The electron affinity was to come to 3.67 eV, within 0.10 eV, for one of 9 films with (10-10) faces that contain carbon. The candidates were calculated singly with PBE in Quantum ESPRESSO. The candidates, with their band gap from earlier calculations, were as follows.

<table>
<tr><th>candidate</th><th>crystal structure</th><th>film</th><th>band gap (eV)</th></tr>
<tr><td>C(10-10)</td><td>P6_3/mmc</td><td>8.7 Å, H-capped</td><td>2.2</td></tr>
<tr><td>SiSnC2(10-10)</td><td>P6_3mc</td><td>5.8 Å</td><td>0.5</td></tr>
<tr><td>SiC(10-10)</td><td>wurtzite</td><td>8.0 Å, H-capped</td><td>3.0</td></tr>
<tr><td>VGaC2(10-10)</td><td>P6_3mc</td><td>14.3 Å</td><td>0.2</td></tr>
<tr><td>HfTiC2(10-10)</td><td>R-3m</td><td>3.7 Å</td><td>0.4</td></tr>
<tr><td>ZrHfC2(10-10)</td><td>R-3m</td><td>3.8 Å</td><td>0.4</td></tr>
<tr><td>Si5PbC6(10-10)</td><td>P31m</td><td>4.8 Å</td><td>0.2</td></tr>
<tr><td>GeC(10-10)</td><td>wurtzite</td><td>11.3 Å, H-capped</td><td>2.6</td></tr>
<tr><td>TiSiC2(10-10)</td><td>P6_3mc</td><td>14.0 Å</td><td>0.5</td></tr>
</table>

The choice was guided by earlier results for films with (10-10) faces that contain carbon, in which a larger band gap mostly went with a smaller electron affinity.

1. The first candidate was C(10-10), with an electron affinity of 0.94 eV.
2. The result was too low. Next came VGaC2(10-10), with a smaller band gap of 0.2 eV, which gave 3.69 eV.

This was the crystal that was sought, and the search stopped after two runs.